Our goal here is a mean nearest-neighbour distance of 2.373 Å for GaAlP2 (P3m1), within 0.002 Å. We vary the strain along [0001] under uniaxial stress and calculate each setting with PET-OMat-S in UPET 0.3.1. We can only run calculations at -2, -1, 0, +1 and +2 %, so those are the settings we have to work with.

Our first try is at -2 %, and it comes out at 2.367 Å.

Right now we are too low. Here the physics helps: stretching a crystal usually moves its atoms apart. That points us to -1 %, which gives 2.378 Å.

No setting does the job. The neighbours -2 % and -1 % bracket 2.373 Å, but both miss the tolerance. Of the two, -1 % gets nearest, with 2.378 Å. Interpolating linearly between them, we would hit 2.373 Å at about -1.5 %.